Finding a crystal with a set band gap among crystals that contain phosphorus

Which of 11 crystals that contain phosphorus has a band gap of 1.28 eV, within 0.05 eV? To answer this, the band gap was calculated one candidate at a time using LDA in CP2K. Before these calculations, the structures of the crystals had been relaxed with a different method, PBEsol. The mean atomic mass of every candidate is already known and is listed in the table below.

```json
[
  {"candidate": "AlIn4Sb2P3", "structure": "R3m", "mean atomic mass (u)": 82.3},
  {"candidate": "Al2GaIn3As3P3", "structure": "Cm", "mean atomic mass (u)": 65.5},
  {"candidate": "Na3PS4", "structure": "I-43m", "mean atomic mass (u)": 28.5},
  {"candidate": "NaLaCd4P4", "structure": "P2/m", "mean atomic mass (u)": 73.5},
  {"candidate": "Al5In2Sb4AsP2", "structure": "Cm", "mean atomic mass (u)": 70.6},
  {"candidate": "Al6PN5", "structure": "P3m1", "mean atomic mass (u)": 21.9},
  {"candidate": "In2AsP", "structure": "F-43m", "mean atomic mass (u)": 83.9},
  {"candidate": "Al2In2As3P", "structure": "Cm", "mean atomic mass (u)": 67.4},
  {"candidate": "Cd2Sn2Sb3P", "structure": "C2", "mean atomic mass (u)": 107.3},
  {"candidate": "La2FeP2Se", "structure": "P-6m2", "mean atomic mass (u)": 79.1},
  {"candidate": "In3AsP2", "structure": "P3m1", "mean atomic mass (u)": 80.2}
]
```

Since earlier results for crystals that contain phosphorus show that a higher mean atomic mass generally comes with a smaller band gap, this was used as a guide in the search.

I started with In3AsP2, and its band gap comes out as 0.00 eV. The value is below the target, so the search moves to a candidate with a lower mean atomic mass. This is Na3PS4, whose mean atomic mass is 28.5 u, and it gives 1.96 eV. Since the result is too high, I chose a crystal with a higher mean atomic mass next, namely Al2GaIn3As3P3 (65.5 u), and it gives 0.81 eV. Over three runs, no crystal with the desired properties turned up. According to the guiding rule and the values computed along the way, the mean atomic mass of the wanted crystal ought to lie between 28.5 u and 65.5 u, but none of the remaining candidates does. The nearest value we reached was Al2GaIn3As3P3's, at 0.81 eV.